## Exercise: setting the phonon-limited electron mobility at 300 K in the strained plane of AlBN2 (R3m) by changing the biaxial strain in the (0001) plane

Using PBEsol in Quantum ESPRESSO, we search for the biaxial strain in the (0001) plane at which the phonon-limited electron mobility at 300 K in the strained plane of AlBN2 (R3m) equals 165 cm²/(V s) within 6 cm²/(V s). Mobilities combine HSE06 bands (VASP) with GGA electron–phonon couplings (Quantum ESPRESSO). Keep in mind that runs exist for -1.5, 0, +1.5 and +3 % only.

Starting at 0 %, we obtain 216 cm²/(V s). Too high so far. Since one run says nothing about the direction, we add a run at +1.5 %. It gives 168 cm²/(V s). We are within the tolerance now, so the search stops here after two runs.